A crystal with a work function of 5.26 eV, within 0.03 eV, was sought among 14 sheets that contain tantalum. The work function was calculated for one candidate after another with PBE in VASP 6.6.1.

For each candidate the mean nearest-neighbour distance was known beforehand from earlier calculations, as shown in the following table.

| candidate | mean nearest-neighbour distance (Å) |
|---|---|
| Ta4ReS10 | 2.448 |
| TaW2MoSe8 | 2.555 |
| TaNbSb2S8 | 2.499 |
| TaWO4 | 2.058 |
| ZrTaSnSe5S | 2.621 |
| TaAlSe2S2 | 2.469 |
| TaBiSe4 | 2.639 |
| TaNb2VS8 | 2.435 |
| TaSnSe3S | 2.561 |
| ZrTiTaSe6 | 2.606 |
| TaBiTe2Se2 | 2.697 |
| ZrHfTaS6 | 2.509 |
| Ta3Se4S2 | 2.533 |
| ZrTaMoSe6 | 2.607 |

The candidates were chosen with the help of earlier results for sheets that contain tantalum, in which a larger mean nearest-neighbour distance mostly goes together with a smaller work function.

The search was started with TaNbSb2S8, which gave 5.57 eV. Too high a result was obtained, and the next candidate, ZrTaMoSe6, was picked for its larger mean nearest-neighbour distance of 2.607 Å. Its result is 4.99 eV. By a linear estimate through the last two results, the target lies at a mean nearest-neighbour distance of about 2.557 Å. Among the remaining candidates, TaW2MoSe8 is closest, at 2.555 Å, and gave 5.32 eV. A linear estimate from the last two results places the target at a mean nearest-neighbour distance of about 2.564 Å. The nearest remaining candidate is TaSnSe3S, at 2.561 Å, which gave 5.27 eV. With this value the target of 5.26 eV is reached within the tolerance, and this crystal was taken as the answer after four runs.